Searching over thickness of a film with (11-20) faces for a target ionisation energy in ZnCdSe2 (R3m)

The task is to find the thickness of a film with (11-20) faces at which ZnCdSe2 (R3m) has an ionisation energy of 5.743 eV. A result within 0.009 eV counts. We use PBE in VASP. Runs are possible at 4.2, 8.4, 12.6 and 16.8 Å, and at no other setting.

First try: 12.6 Å. This gives 5.685 eV. We are too low, and one point says nothing about the slope. Next we run at 4.2 Å, and get 5.820 eV. The runs at 4.2 Å and 12.6 Å sit on either side of the target. A setting between them is next: 8.4 Å. It gives 5.739 eV. That is within the tolerance, so the search ends.